### Tuning the minimum direct gap of CsCl (rock salt) through the biaxial strain in the (001) plane

The aim of this part of the work was to locate the biaxial strain in the (001) plane for which the minimum direct gap of CsCl (rock salt) equals 4.947 eV within a tolerance of 0.010 eV. The calculations were carried out with PBEsol+SOC in FLEUR MaX-R8.1. Structural relaxation had been carried out separately with PBEsol before the properties were computed. Since runs are possible only at -2, -1, 0, +1 and +2 %, the answer is restricted to these values.

At 0 %, the initial run gives 4.878 eV. With the value below the target and only one run available, we probed the dependence with a calculation at +1 %, which gives 4.817 eV. A straight line through the last two results reaches the target at about -1.1 %. The nearest available setting is -1 %, which gives 4.914 eV. Drawing a straight line through the last two points suggests that the target is reached at roughly -1.7 %. At the nearest available setting, -2 %, the calculation yields 4.947 eV. The result is thus within the tolerance, and the search concluded after four runs in total.